This page records a search for the biaxial strain in the (100) plane that brings the density of Co3NiCu4 (C2) to 8.868 g/cm³ (tolerance 0.010 g/cm³), using EAM as implemented in LAMMPS 22 Jul 2025. The setting may take the values -1, -0.5, 0, +0.5 and +1 % and no others.

The first run, at 0 %, gives 8.907 g/cm³. So far the value is too high. It is known that stretching a crystal usually lowers its density. The search therefore continues with +1 %, and the result is 8.776 g/cm³. The last two runs, joined by a straight line, point to approximately +0.30 %. At +0.5 %, the closest available setting, the value is 8.841 g/cm³. Neither 0 % nor +0.5 %, the two neighbouring settings whose results enclose 8.868 g/cm³, comes within the tolerance. The nearer result belongs to +0.5 % and amounts to 8.841 g/cm³. A linear estimate between the two points gives about +0.30 % for the target.

The following table gives all runs described above, in the order in which they were made.

```
strain (%)  density (g/cm³)
0                     8.907
1                     8.776
0.5                   8.841
```